# Strain along [0001] under uniaxial stress and the volume per atom of Zn2TeS (R3m)

For Zn2TeS (R3m), the question is which strain along [0001] under uniaxial stress gives a volume per atom of 24.89 Å³ within 0.02 Å³. Each run is a MACE-MPA-0 calculation in MACE. Calculations are available only at 0, +0.75, +1.5 and +2.25 %.

The first run, at 0 %, gives 24.70 Å³. The last result is too low. As stretching a crystal usually gives it more volume, the next candidate is +0.75 %, whose run gives 24.80 Å³. Drawing a straight line through the last two runs puts the target near +1.42 %. The closest available setting is +1.5 %, which gives 24.90 Å³. This value is close enough to 24.89 Å³, so no further runs are needed. Total: three runs.